# Cu2O (Pn-3m): choosing the pressure to reach a target volume per atom

For Cu2O (Pn-3m), we search for the pressure that brings the volume per atom to 12.4 Å³ within 0.1 Å³. Each run is a TPSS calculation in VASP 6.6.1. For this question the available settings are 0, 4, 8 and 16 GPa. Intermediate values cannot be run.

The search begins at 0 GPa, with a result of 13.1 Å³. The result so far is too high, and pressure lowers the volume per atom. On that basis the search continues with 4 GPa, which returns 12.7 Å³.

A linear estimate from the last two runs puts the target near 7.0 GPa. We run at 8 GPa, the closest setting available, and get 12.4 Å³. That is close enough to the target of 12.4 Å³, and the search stops after three runs.